### Searching crystals of space group R-3m for a given effective electron mass

We seek, among 11 crystals of space group R-3m, one with an effective electron mass of 0.45 mₑ (tolerance 0.02 mₑ). Candidates are calculated one by one with WC in FLEUR. Before these calculations, the structures were relaxed with PBEsol.

From earlier calculations, the band gaps of the candidates are as follows.

| candidate | band gap (eV) |
|---|---|
| KYSe2 | 1.793 |
| CsNaF2 | 5.703 |
| KYS2 | 2.181 |
| YAlN2 | 0.598 |
| YSc2Ga2N5 | 0.907 |
| CaPb3Se2S2 | 0.602 |
| RbKSn2O3 | 0.932 |
| YScGa2N4 | 1.286 |
| KYO2 | 3.993 |
| YGaN2 | 1.464 |
| ScInN2 | 1.835 |

For crystals of space group R-3m, earlier results show the effective electron mass is mostly larger where the band gap is larger. That points the way.

1. We begin with KYSe2, which gives 0.51 mₑ.
2. Too high, so YScGa2N4 is tried next, with its smaller band gap of 1.286 eV. Result: 0.44 mₑ.

The result agrees with the target of 0.45 mₑ within the tolerance, so this is the crystal sought.